Which of 14 crystals of two elements has a mean nearest-neighbour distance of 1.956 Å, within 0.040 Å? We calculate the mean nearest-neighbour distance with PBEsol+U in the unnamed plane-wave code, one candidate at a time.

Below we list the mean atomic mass of the candidates, known beforehand.

```
candidate           mean atomic mass (u)
GeO2 (rutile)                      34.88
MnTe (R-3m)                        91.27
SnO2 (P4_2/mnm)                    50.24
GeO2 (P4_2/mnm)                    34.88
SnO2 (rutile)                      50.24
TiO2 (P4_2/mnm)                    26.62
MnSe (rock salt)                   66.95
MnS (R-3m)                         43.50
GdRu3 (Cu3Au type)                115.11
ZnTe (zinc blende)                 96.49
GdIr3 (Cu3Au type)                183.48
VN (rock salt)                     32.47
HfO2 (P4_2/mnm)                    70.16
SiO2 (P4_2/mnm)                    20.03
```

Earlier results for crystals of two elements show that those with a higher mean atomic mass mostly have a larger mean nearest-neighbour distance. We use this to guide the choice. We begin the search with MnTe and obtain 2.929 Å. That is too high, so we turn to a crystal with a lower mean atomic mass: SiO2, with 20.03 u. It gives 1.766 Å. We fit a straight line to the last two results and read off a mean atomic mass of about 31.67 u. Next is VN, whose mean atomic mass of 32.47 u is closest. It gives 2.042 Å. Linear estimate: a mean atomic mass of about 28.59 u. Among the remaining crystals, TiO2 (26.62 u) comes nearest, and its result is 1.955 Å. The result lies within the tolerance of the target, which makes this the crystal we seek.